Among 12 crystals that contain tellurium, one with a Debye temperature of 186.12 K within 3.00 K is sought. PET-OMAD-S calculations in UPET 0.3.1, one candidate at a time.

Each candidate's volume per atom is already known from earlier calculations:

| candidate | volume per atom (Å³) |
|---|---|
| Zn2Cd2TeSe2S (P2) | 25.6 |
| MgSn2Pb3Te6 (C2/m) | 31.3 |
| InSbTe2 (R-3m) | 30.5 |
| Ge3Sn2Te4Se (Cm) | 27.5 |
| Cd4Te3Se (P-43m) | 32.7 |
| CdHgTeS (Pmm2) | 29.5 |
| MgTe2 (Pa-3) | 28.6 |
| LiScTe4 (P2_1/c) | 27.9 |
| In6Te7 (P2_1/m) | 30.0 |
| Mg2TeSe (Cm) | 29.6 |
| Mg2ZnHgTe4 (Cm) | 32.3 |
| Cd4TeSe3 (P-43m) | 29.6 |

Earlier results for crystals that contain tellurium show that a larger volume per atom mostly goes with a lower Debye temperature. This guides the choice of candidates. Candidate 1 is MgTe2, with a Debye temperature of 227.09 K. The value is above the target, so the next candidate has a larger volume per atom. This is Mg2ZnHgTe4 (32.3 Å³), which gives 163.58 K. By a straight line through the last two results, the target lies near a volume per atom of 31.0 Å³. MgSn2Pb3Te6, at 31.3 Å³, comes nearest and gives 186.23 K. Close enough to 186.12 K, so this is the crystal sought.